### Search over the biaxial strain in the (0001) plane for a target volume per atom of ZrSnO4 (P-3m1)

The aim was to find the biaxial strain in the (0001) plane at which the volume per atom of ZrSnO4 (P-3m1) reached 13.98 Å³ within 0.03 Å³. This was determined from PET-OMat-S+D3(BJ) calculations in UPET 0.3.1. The grid of settings comprised -1.5, -0.75, 0, +0.75 and +1.5 % only.

The initial setting was 0 %, giving 13.85 Å³. The value obtained so far was too low. Since stretching a crystal usually gives it more volume, the next run used +1.5 %, which gave 14.11 Å³.

A linear estimate from the last two runs placed the target near +0.75 %, so the next run was made at +0.75 %, the closest available setting. It gave 13.98 Å³. The value was within the tolerance, and the search was complete after three runs.